The question was at which pressure the change in volume per atom of ZrHf (WC type) would reach −5.799 %, within 0.200 %, and we answered it with PET-OMAD-S calculations in UPET. Only the settings 1.5, 3, 4.5 and 6 GPa are admissible for the calculations.

To begin with we ran at 1.5 GPa, and the result was −1.562 %. That first run, at the outermost setting, gave a value that was too high. Nothing lay past it, so we went the other way to 4.5 GPa, and the result was −4.412 %. A straight line through the last two runs reached the target at about 6.0 GPa. The nearest setting available was 6 GPa, and it gave −5.707 %. That was within the tolerance, so we stopped there.